### Searching crystals that contain tantalum for a target density

Which of 11 crystals that contain tantalum has a density of 14.32 g/cm³, within 0.30 g/cm³? Candidates are calculated one at a time with PET-MAD-S 1.6 using UPET 0.3.1.

The table below gives the known mean atomic mass of every candidate.

```
candidate   structure  mean atomic mass (u)
TaSi2Ge2C        P3m1                    66
TaW3Si8          C2/m                    80
Ta3Ga2         P4/mbm                   136
Ta2Nb4N3         C2/m                    86
HfTa3O8          Pmmm                    71
TaAl2          P6_422                    78
TaWMo4           Cmme                   125
TaWMo2        Heusler                   139
TaNbRu2        P4/mmm                   119
TaPb2AsO6       Fm-3m                    77
Zr3TaSi3Ge         Pm                    76
```

For crystals that contain tantalum, earlier data link mean atomic mass and density. A higher mean atomic mass mostly comes with a higher density. The search follows this link. For TaPb2AsO6, the first candidate, the density is 9.30 g/cm³. This is too low. So a crystal with a higher mean atomic mass is next: TaWMo4, with 125 u. It gives 12.84 g/cm³. This lies below the target. Next is TaWMo2, whose mean atomic mass is higher, at 139 u. Its result is 14.19 g/cm³. This crystal reaches 14.32 g/cm³ within the tolerance. The search stops here.